We want to find the strain along [100] under uniaxial stress at which InCuAu2Sn4 (P2/m) has a mean nearest-neighbour distance of 2.737 Å, give or take 0.001 Å. To find it, we run PBEsol in GPAW. The set of possible runs is limited to 0, +0.75, +1.5 and +2.25 %.

The first run, at 0 %, gives 2.729 Å. The current value is too low. It is known that stretching a crystal usually moves its atoms apart. Following that, the next setting is +1.5 %, with a result of 2.742 Å.

If we draw a straight line through the last two runs, it reaches the target at about +0.92 %. The nearest setting we can use is +0.75 %, and that gives 2.737 Å. Since this is within the tolerance of the target value, there is no need for another run.